## Identifying a crystal with the target volume per atom among crystals with the wurtzite structure

Among 14 crystals with the wurtzite structure, we look for one with a volume per atom of 10.33 Å³ within 0.80 Å³, calculating candidates one at a time with TPSS in VASP 6.6.1.

The mean atomic mass of each candidate is already known:

| candidate | mean atomic mass (u) |
|---|---|
| ZnO | 41 |
| ZnSe | 72 |
| InP | 73 |
| AlSb | 74 |
| GaP | 50 |
| AlN | 20 |
| InAs | 95 |
| TaN | 97 |
| MnO | 35 |
| MoN | 55 |
| VN | 32 |
| GeSn | 96 |
| CdSe | 96 |
| ZnTe | 96 |

Since earlier results for crystals with the wurtzite structure show that a higher mean atomic mass mostly goes with a larger volume per atom, the choice follows this trend. For the first candidate, ZnO, the volume per atom is 12.18 Å³. Being too high, the result calls for a lower mean atomic mass. MnO, with 35 u, gives 13.61 Å³. MnO moved away from the target despite the rule of thumb, showing that the mean atomic mass does not decide alone. The search continues. Since the result is too high, we turn to a lower mean atomic mass and take AlN (20 u). It gives 10.53 Å³. This crystal matches the target of 10.33 Å³ within tolerance and is the one sought, found after three runs.